### Search over pressure for a target lattice parameter b of CoNi2RuSi8 (Cmmm)

The question addressed is at which pressure the lattice parameter b of CoNi2RuSi8 (Cmmm) reaches 10.743 Å, within 0.010 Å. This is answered by PET-OMAD-S calculations in UPET. Runs are possible at 0, 4, 8 and 12 GPa and at no other settings.

A first run was made at 4 GPa, giving 10.811 Å. With the value so far being too high, the search is moved towards 8 GPa, because pressure usually shortens the lattice parameters. This run gives 10.741 Å. The result lies within the tolerance of the target, and no further runs are made. In total, two runs were required.